Which of 10 crystals of space group P3m1 has a mean nearest-neighbour distance of 2.599 Å, within 0.020 Å? The mean nearest-neighbour distance is calculated with PET-OMAD-S in UPET 0.3.1 for one candidate at a time. Below, each candidate is listed with its mean atomic mass, which is already known.

| candidate | mean atomic mass (u) |
|---|---|
| GaIn4B3Sb8 | 96 |
| ZnHgSe2 | 106 |
| Al3InP4 | 40 |
| Hg2TeS | 140 |
| ZrSi3Ge4 | 58 |
| Ga2In4Sb3As3 | 99 |
| MgZn5O6 | 37 |
| GePbC | 97 |
| Ga3AsPN | 55 |
| ZnCd2SeS2 | 72 |

Previous results for crystals of space group P3m1 show mean atomic mass and mean nearest-neighbour distance rising mostly together, those with a higher mean atomic mass having a larger mean nearest-neighbour distance. This guides the selection.

The search starts with ZrSi3Ge4, which gives 2.426 Å.

The result is too low. The next candidate therefore has a higher mean atomic mass: GaIn4B3Sb8, at 96 u, which gives 2.469 Å.

Since the value is too low, ZnHgSe2 is chosen next for its higher mean atomic mass of 106 u. It yields 2.496 Å.

This is too low, so a crystal with a higher mean atomic mass comes next: Hg2TeS, with a mean atomic mass of 140 u. It gives 2.612 Å.

This crystal is therefore the one sought, and the search ends.